# KH (rock salt): adjusting share of K replaced by Cs to reach a set density

Runs with PBEsol in Quantum ESPRESSO search for the share of K replaced by Cs that brings the density of KH (rock salt) to 2.64 g/cm³, within 0.10 g/cm³. At 0, 25, 50, 75 and 100 % a run is possible, and at no other setting.

At 100 %, the first result is 3.65 g/cm³. Already at an end of the range, the first run gave a value that is too high. That leaves settings on one side only. Next is 50 %, which gives 2.69 g/cm³. That is within the tolerance of the target, so the search ends.